**Finding the pressure that gives Zr2HfTiO8 (Pmm2) a chosen volume per atom**

For Zr2HfTiO8 (Pmm2) I look for the pressure at which the volume per atom comes to 10.168 Å³, within 0.020 Å³, using LDA calculations in SIESTA. My calculations are limited to the following settings: 0, 3, 6 and 12 GPa.

At 6 GPa I obtain 9.968 Å³. So far the result is too low, and I know that pressure lowers the volume per atom. That points me to 3 GPa. It gives 10.070 Å³. If the value changed linearly, the target would be reached at about 0.1 GPa. The closest available setting is 0 GPa. It gives 10.181 Å³. So the target is met at 0 GPa, with 10.181 Å³, after three runs.